### Setting the minimum direct gap of Si11Ge (C2) through the shear strain between [100] and [010]

The shear strain between [100] and [010] is sought at which the minimum direct gap of Si11Ge (C2) reaches 0.456 eV, within 0.008 eV. This is answered by calculations with LDA in VASP. Runs are possible only at 0, +0.75, +1.5 and +2.25 %.

First, 0 % is tried. It gives 0.547 eV. Too high a value was returned by the first run. That run had been made at an extreme setting. For this reason the remaining candidates all lie on one side, and +0.75 % is taken next. The result is 0.507 eV. The target is placed at about +1.71 % by a straight line through the last two runs. The run at +1.5 %, the nearest setting, gives 0.454 eV. With this, the tolerance is met after three runs. No further runs are made.